We are looking for a mean nearest-neighbour distance of 2.95 Å, within 0.02 Å, among 11 crystals that contain tin. The mean nearest-neighbour distance is calculated for one crystal at a time, with PET-MAD-S 1.6 in UPET.

To guide the choice, we use the mean atomic mass, which is known for all candidates:

| candidate | structure | mean atomic mass (u) |
|---|---|---|
| HfSiSnC | P3m1 | 84 |
| Cs2SnF6 | Fm-3m | 55 |
| MgZnSnSe4 | I-4 | 75 |
| Ge2SnS3 | I4/mmm | 60 |
| GeSnTeSe | Pmm2 | 99 |
| MgSnSeC | R3m | 58 |
| SnBiSbS4 | I-4m2 | 83 |
| PtSn3P2 | P1 | 102 |
| Ge2Sn | C2/m | 88 |
| SnPb4S5 | I4/mmm | 111 |
| SnPbSe2 | R3m | 121 |

This trend holds for crystals that contain tin in earlier results: a higher mean atomic mass mostly comes with a larger mean nearest-neighbour distance. It helps us decide which candidate to try. We start with SnBiSbS4, which gives 2.78 Å. This is too low, so a crystal with a higher mean atomic mass is chosen next: GeSnTeSe, with a mean atomic mass of 99 u. It gives 2.84 Å. Since the result is too low, SnPb4S5 comes next. Its mean atomic mass of 111 u is higher. The calculation gives 2.95 Å. This crystal meets the target, and we have found it after three runs.